Target: a mean nearest-neighbour distance of 2.10 Å, within 0.03 Å, among 12 crystals of three elements. Candidates are run one by one with HSE06 in the unnamed code.

The candidates and their known mean atomic masses:

| candidate | structure | mean atomic mass (u) |
|---|---|---|
| GaAlSb2 | P3m1 | 85 |
| SrTaO3 | I4/mcm | 63 |
| Si5Ge6Pb | P3m1 | 65 |
| SrPbO3 | I4/mcm | 69 |
| GeSiC2 | Cm | 31 |
| YIn3C3 | P6_3/mmc | 67 |
| SiPbO4 | F-43m | 50 |
| ScTl3C3 | P6_3/mmc | 99 |
| Li2SnF6 | P321 | 27 |
| SiPbO3 | cubic perovskite | 57 |
| Na2CO3 | P6_3/mmc | 18 |
| BaTiO3 | cubic perovskite | 47 |

Guide for crystals of three elements, from earlier results: a higher mean atomic mass mostly comes with a larger mean nearest-neighbour distance.

For SrTaO3, the first candidate, the result is 2.16 Å. Above the target. A lower mean atomic mass is tried with SiPbO4 (50 u), which gives 1.67 Å. Below the target. A higher mean atomic mass is tried with SiPbO3 (57 u), which gives 2.00 Å. After three runs, the search stops without a result. The results so far and the rule behind the search put the mean atomic mass of the wanted crystal between 57 u and 63 u. No untried candidate lies in that range. The closest result was SrTaO3, with 2.16 Å.